The task is to find, among 8 crystals of two elements, one whose Fermi velocity equals 5.9 ×10⁵ m/s within 0.1 ×10⁵ m/s. Calculations with PW91 in FLEUR MaX-R8.1 are done one candidate at a time. The geometries were not relaxed with the same method. They had been relaxed with PBE+D3(BJ) in advance.

Each candidate is listed with its mean atomic mass, which is known beforehand.

| candidate | structure | mean atomic mass (u) |
|---|---|---|
| HfTe2 | CdI2 type | 145 |
| ZrTe2 | CdI2 type | 115 |
| PtSe2 | CdI2 type | 118 |
| TiTe2 | CdI2 type | 101 |
| PtTe2 | CdI2 type | 150 |
| InTe | NiAs type | 121 |
| PtTe | R-3m | 161 |
| TiS2 | CdI2 type | 37 |

The choice is guided by a trend. For crystals of two elements, those with a higher mean atomic mass mostly show a higher Fermi velocity. The first candidate is PtSe2. Its Fermi velocity comes out as 4.6 ×10⁵ m/s. The value is too low. A higher mean atomic mass is called for, so HfTe2 comes next (145 u). The result is 5.1 ×10⁵ m/s. The result lies below the target. We therefore turn to a crystal with a higher mean atomic mass: PtTe, at 161 u. Its value is 8.3 ×10⁵ m/s. A linear estimate from the last two results points to a mean atomic mass near 149 u. The closest candidate left is PtTe2, with 150 u. Its value is 5.9 ×10⁵ m/s. The result matches the target of 5.9 ×10⁵ m/s. This crystal is the one sought.